The question was what share of P replaced by Sb brings the density of BP (zinc blende) to 6.1 g/cm³, give or take 0.1 g/cm³. I searched for the answer with PBE+D4 in CP2K. Of all the settings, only 0, 25, 50, 75 and 100 % are open to me for runs.

Starting at 25 %, I got a value of 4.2 g/cm³. That is too low, and from one run I couldn't tell which way to go, so I tried 0 % next. It gave 3.1 g/cm³.

The last two runs, joined by a straight line, point to about 68 %. I went with 75 %, the closest I could do, which gave 5.7 g/cm³. The direction was right but the step too small, so the next run was at 100 %, which gave 6.1 g/cm³. That falls within the tolerance, so I did not need further runs. It took four runs in all.

The table below collects the runs described above, in the order in which I made them.

<table>
<tr><th>share replaced (%)</th><th>density (g/cm³)</th></tr>
<tr><td>25</td><td>4.2</td></tr>
<tr><td>0</td><td>3.1</td></tr>
<tr><td>75</td><td>5.7</td></tr>
<tr><td>100</td><td>6.1</td></tr>
</table>